We want the mean nearest-neighbour distance of V2MnCoO7 (C2) at 1.769 Å, within 0.001 Å. Calculations with PBEsol in Quantum ESPRESSO tell us which strain along [010] under uniaxial stress achieves this. We treat the settings as a discrete list: -3, -1.5, 0, +1.5 and +3 %. A run at any value outside this list is not possible.

The first run, at 0 %, gives 1.775 Å.

The value so far is too high. Since stretching a crystal usually moves its atoms apart, we move to -3 %, which gives 1.769 Å. The result matches 1.769 Å within the tolerance, which ends the search.